### Setting the uniaxial stress of Ba3Ti2SnO9 (P4/mmm) through the choice of strain along [001] under uniaxial stress

At which strain along [001] under uniaxial stress does the uniaxial stress of Ba3Ti2SnO9 (P4/mmm) come to 1.54 GPa, within 0.30 GPa? This is determined with PET-OMat-S in UPET. The accessible settings are limited to -1.6, -0.8, +0.8 and +1.6 %.

A first run at −0.8 % gives −1.79 GPa.

Because more stretching needs more tensile stress, a value that is too low calls for +0.8 %. This gives 1.67 GPa.

The result matches the target of 1.54 GPa within tolerance, and no further runs are needed.